The aim is to find the share of Sb replaced by P for which GaIn3Sb4 (Amm2) has a transverse speed of sound of 1.93 km/s, to within 0.03 km/s. Calculations with PBEsol, carried out in VASP 6.6.1, serve this purpose. The set of permitted settings comprises 0, 25, 50, 75 and 100 % and nothing beyond these.

At 25 %, the first run produces a value of 2.01 km/s.

The value exceeds the target, but one run gives no indication of the direction to take. A second run at 75 % gives 2.51 km/s.

Since the last change led away from the target, a setting on the other side, 0 %, is tried next. It gives 1.94 km/s.

The value falls within the accepted tolerance, which brings the search to an end after three runs.